### Finding the strain along [100] under uniaxial stress that gives Y3Sc4GaN8 (Pmmm) a chosen volume per atom

For Y3Sc4GaN8 (Pmmm), what strain along [100] under uniaxial stress gives a volume per atom of 12.527 Å³ within 0.020 Å³? Calculations with PET-MAD-S 1.6, done in UPET 0.3.1, will tell us. The available settings are -2, -1, 0, +1 and +2 %. Any answer therefore has to be one of these values.

The first run, at -2 %, gives 12.309 Å³. The result so far is too low. Since stretching a crystal usually gives it more volume, the next setting should lie on the side that corrects this, so we ran -1 %, which gave 12.384 Å³.

Drawing a straight line through the last two results, we expect the target near +0.9 %. We take the closest setting we can, +1 %, and get 12.537 Å³. That is close enough to the target of 12.527 Å³, and no further runs were needed. In total the search took three runs.